We now ask at which strain along [1-100] under uniaxial stress the uniaxial stress of As (R-3m) reaches −1.7 GPa, to within 0.2 GPa, and we answer this with calculations using r2SCAN+D3(BJ) in GPAW. In answering this, we are restricted to the settings at which a run can be made, namely -2, -1, +1 and +2 %.

We begin at +2 %, where the calculation yields 1.9 GPa. We know that more stretching needs more tensile stress. With the current value too high, this points us toward +1 %, and the run there gives 0.9 GPa.

Fitting a straight line to the last two points, we expect the target at about −1.6 %, so the next run is at −2 %, the nearest available setting. It yields −1.7 GPa. The result therefore lies close enough to the target of −1.7 GPa, and we stop after three runs.